## The ionisation energy of films that contain tellurium and the search for a match

We want a crystal with an ionisation energy of 5.406 eV, to within 0.020 eV, from a list of 8 films that contain tellurium. The calculations, with PBEsol in GPAW 26.7.0, go one candidate at a time.

Earlier calculations already provide the mean nearest-neighbour distance of each candidate, as listed below.

| candidate | crystal structure | film | mean nearest-neighbour distance (Å) |
|---|---|---|---|
| Hg3Te2Se(11-20) | P3m1 | 6.8 Å | 2.70 |
| GeSn2Te2Se(11-20) | P3m1 | 4.3 Å | 2.75 |
| NaBiTe2(11-20) | R3m | 7.9 Å | 2.88 |
| KInTe2(101) | I4/mcm | 5.5 Å | 2.98 |
| Ge5Te4S(010) | Cm | 6.1 Å | 2.59 |
| ZnInAgTe3(010) | Cm | 4.5 Å | 2.62 |
| Zn2HgTe2Se(11-20) | P3m1 | 4.3 Å | 2.51 |
| Hg2TeS(11-20) | R3m | 6.6 Å | 2.57 |

Among films that contain tellurium, a larger mean nearest-neighbour distance has mostly gone together with a lower ionisation energy in earlier results, and the search makes use of this.

The calculation for Ge5Te4S(010), the first candidate, gives 4.769 eV. This is too low, so the next candidate should have a smaller mean nearest-neighbour distance: Zn2HgTe2Se(11-20), with 2.51 Å. It gives 5.408 eV. That result lies within the tolerance, which makes this crystal the one being sought. The search ends after two runs.